One candidate at a time, PBE+D4 calculations in CP2K give the volume per atom of 12 crystals that contain gallium, until one reaches 24.295 Å³ within 0.600 Å³. Below, the mean atomic mass is listed for each candidate. These values are already known.

| candidate | structure | mean atomic mass (u) |
|---|---|---|
| GaSb | zinc blende | 95.74 |
| Al3Ga3SbN5 | Cm | 40.16 |
| CaGa5 | F-43m | 64.78 |
| Al3GaAs3P | Amm2 | 50.80 |
| AlGa2Sb3 | P6_3mc | 88.62 |
| GaSe | R3m | 74.35 |
| NaGaCuS3 | Imm2 | 42.07 |
| Ga4SbAs3 | P3m1 | 78.18 |
| AlGa4As3P2 | R3m | 59.26 |
| GaB2SbN2 | Cm | 40.19 |
| AlGa3Sb4 | P-43m | 90.40 |
| GaInO2 | R3m | 54.14 |

Among crystals that contain gallium, a higher mean atomic mass has mostly gone with a larger volume per atom in earlier results, and the search uses this.

For CaGa5, calculated first, the result is 19.756 Å³. Too low. The next candidate should have a higher mean atomic mass, so we take Ga4SbAs3 (78.18 u). Its result is 24.430 Å³. This crystal is therefore the one sought, and the search ends after two runs.